Tuning the mean nearest-neighbour distance of AlGaIn2P4 (R3m) by pressure

For AlGaIn2P4 (R3m), the pressure is sought at which the mean nearest-neighbour distance equals 2.4210 Å to within 0.0010 Å. The runs use CHGNet 0.3.0 in the chgnet package. Calculations can be done at 0, 1, 2 and 3 GPa and at no other setting.

The search begins at 0 GPa, with a result of 2.4406 Å. It is known that pressure usually brings the atoms closer together. With the current value too high, the search continues at 2 GPa, which yields 2.4207 Å. The result lies close enough to 2.4210 Å, so the search stops after two runs.